To find a Young's modulus of 52 GPa within 7 GPa among 11 crystals that contain scandium, the candidates are calculated one by one with SevenNet-l3i5 in SevenNet 0.13.0.

The table below lists the volume per atom of every candidate, taken from earlier calculations.

```
candidate     structure  volume per atom (Å³)
Sc2ZrAs2S2         Pmmm                  21.6
ScAlO3             Imma                   9.8
YSc6AlN8             Pm                  11.7
Sc2Ti2O7          Fd-3m                  11.0
Ba2Sc2As2C        P-6m2                  26.9
La2YScBe4O10         P1                  11.1
Sc3GaO6             R-3                  12.0
CuScO2             R-3m                  13.0
MgScGe         P6_3/mmc                  19.6
Sc5InN6            Cmmm                  11.8
ScTaS2            P-3m1                  16.4
```

Among crystals that contain scandium, a larger volume per atom mostly goes with a smaller value of Young's modulus, according to earlier results. The search makes use of this.

The calculation for YSc6AlN8, taken first, yields 212 GPa.

Too high a value calls for a larger volume per atom, so Sc2ZrAs2S2 (21.6 Å³) follows. It gives 108 GPa.

A straight line through the last two results places the target at a volume per atom of about 26.9 Å³. Of the remaining candidates, Ba2Sc2As2C comes closest with 26.9 Å³, and it gives 48 GPa.

The crystal therefore meets the requirement, and no further candidate is examined.